**Among crystals of three elements, one crystal with the wanted band gap**

The aim is to find, among 12 crystals of three elements, one with a band gap of 3.6 eV within 0.1 eV. Candidates are calculated one at a time with HLE17 in VASP. The crystal structures had been relaxed beforehand with a different method, r2SCAN+D3(BJ).

Each candidate's mean atomic mass is known beforehand and given in the table.

```
candidate        mean atomic mass (u)
H3SeC4 (P2_1/c)                    16
C4S3Cl4 (P-1)                      26
SiAs2C (Pmn2_1)                    47
SiCN2 (Pmn2_1)                     17
C4S3Br4 (P-1)                      42
H2C3S2 (P2_1/c)                    15
SnPbO2 (P4mm)                      89
ZrTiS6 (Pm)                        41
SnPbO2 (Pmm2)                      89
GaInS3 (Cmc2_1)                    56
FeC5O5 (C2/c)                      18
SiP2C (Pmn2_1)                     26
```

Previous calculations on crystals of three elements show a tendency for the band gap to be smaller when the mean atomic mass is higher, and this informs the selection.

Starting with GaInS3, the result is 2.2 eV.

This is too low, so a crystal with a lower mean atomic mass is taken next: FeC5O5, whose mean atomic mass is 18 u. It gives 3.6 eV.

This crystal is the one sought, and the search ends here.